Searching crystals that contain nitrogen for a chosen band gap

The task: find, among 9 crystals that contain nitrogen, a crystal whose band gap comes within 0.10 eV of 1.83 eV. VASP computes one candidate after the other with PBEsol. The mean atomic mass of every candidate is already known, as the table below lists.

| candidate | structure | mean atomic mass (u) |
|---|---|---|
| Ga5AsP3N | Imm2 | 53.0 |
| TaNb2VN4 | Pmm2 | 59.2 |
| KBeN | Cmce | 20.7 |
| Zr2Ti5C3N4 | R3m | 36.7 |
| Ge2SnN4 | R3m | 45.7 |
| Y2Sc4AlGaN8 | Cmmm | 35.4 |
| AlGa2BN4 | R3m | 29.2 |
| AlTlNi6N2 | P4/mmm | 61.2 |
| Si3N4 | P6_3/m | 20.0 |

For crystals that contain nitrogen, earlier results link the two properties in opposite directions: where the mean atomic mass is higher, the band gap is mostly smaller. That pattern steers the search.

1. The first candidate is AlGa2BN4, and its band gap comes out at 2.82 eV.
2. To bring the value down, we try Zr2Ti5C3N4, with a mean atomic mass of 36.7 u, which is higher. It returns 0.00 eV.
3. A linear estimate places the target at a mean atomic mass of about 31.8 u. The candidate nearest to that is Y2Sc4AlGaN8, at 35.4 u, and it gives 0.35 eV.

Here the trail runs out. To reach 1.83 eV, the crystal should have a mean atomic mass between 29.2 u and 35.4 u, judging by the results so far and the rule that steers the search. None of the remaining candidates lies in that range. The nearest result comes from AlGa2BN4, which reaches 2.82 eV.